We look for a crystal with an elastic constant C11 of 92.6 GPa, allowing 1.0 GPa. There are 9 candidates, all crystals of space group R3m that contain phosphorus. The calculations use GFN1-xTB in tblite 0.8.0, one candidate at a time.

The volume per atom of every candidate is known from earlier calculations. Here they are.

```
candidate    volume per atom (Å³)
Ga2In3As4P                  25.35
Al2In3As3P2                 24.49
Al4GaAs4P                   21.99
In7As3P4                    27.15
Al4Ga3As3P4                 22.05
Al2Ga3As2P3                 22.38
Al4SbAsP2                   22.18
In4P3N                      24.36
Al4AsP3                     21.51
```

Earlier results for crystals of space group R3m that contain phosphorus help here. In these, the elastic constant C11 is mostly lower when the volume per atom is larger.

The first candidate is Al4Ga3As3P4. Its elastic constant C11 comes out as 120.7 GPa.

That is too high. So a crystal with a larger volume per atom is next: Ga2In3As4P, with 25.35 Å³. It gives 87.9 GPa.

Linear estimate for the volume per atom: about 24.88 Å³. Nearest remaining candidate: Al2In3As3P2, with 24.49 Å³. Result: 92.5 GPa.

This crystal fits. The search stops here.